# Sr2SnO4 (I4/mmm): finding the biaxial strain in the (001) plane that gives a chosen minimum direct gap

At what biaxial strain in the (001) plane does the minimum direct gap of Sr2SnO4 (I4/mmm) reach 2.864 eV, within 0.010 eV? Calculations with PBE in VASP 6.6.1 answer this question. The available runs are limited to -1.5, -0.75, 0, +0.75 and +1.5 %.

Starting at 0 %, we obtain 2.925 eV.

The first result is too high. A second run at -0.75 % is needed to see the trend, and it gives 2.987 eV.

The last two runs define a straight line. It meets the target at roughly +0.74 %, so the next run is at +0.75 %. The value is 2.865 eV.

The tolerance is satisfied. The search therefore ends.